Which of 10 crystals with the Heusler structure has a longitudinal speed of sound of 3.845 km/s, to within 0.090 km/s? The longitudinal speed of sound is calculated for one candidate after another with MACE-MPA-0 in MACE.

Listed here is volume per atom for the candidates, as found in earlier calculations.

| candidate | volume per atom (Å³) |
|---|---|
| Li2LaIn | 22.16 |
| Li2LaAl | 21.03 |
| ZrAlCu2 | 15.21 |
| Lu2MgAl | 23.58 |
| MgNi2Sn | 14.65 |
| Sc2AgAu | 20.06 |
| Fe2CoRh | 12.74 |
| Li2LaGa | 20.28 |
| Li2TiAl | 14.63 |
| Li2TmIn | 19.71 |

Guiding the choice is a rule from earlier results for crystals with the Heusler structure: as volume per atom rises, longitudinal speed of sound mostly falls.

1. The search begins with Fe2CoRh, which gives 6.086 km/s.
2. Since the result is above the target, Li2LaAl is chosen next for its larger volume per atom of 21.03 Å³. Its result is 5.145 km/s.
3. Since the result is too high, Lu2MgAl is chosen next for its larger volume per atom of 23.58 Å³, and it gives 3.835 km/s.

Being within the tolerance, this crystal concludes the search.